We seek the biaxial strain in the (0001) plane at which CoCu (P3m1) has an in-plane stress of -2.05 GPa. A deviation of 0.40 GPa is accepted. The in-plane stress is calculated with PBE, using VASP. Runs are possible at -1, -0.5, +0.5 and +1 %, and at no other setting.

We begin at +1 %. The result is 3.55 GPa. So far the result is too high. It is known that more stretching needs more tensile stress. The search therefore moves to +0.5 %. The value there is 1.85 GPa. A linear estimate from the last two results points to about -0.65 %. We take the closest setting, -0.5 %, and obtain -1.97 GPa. That value falls within the tolerance, and the search stops here.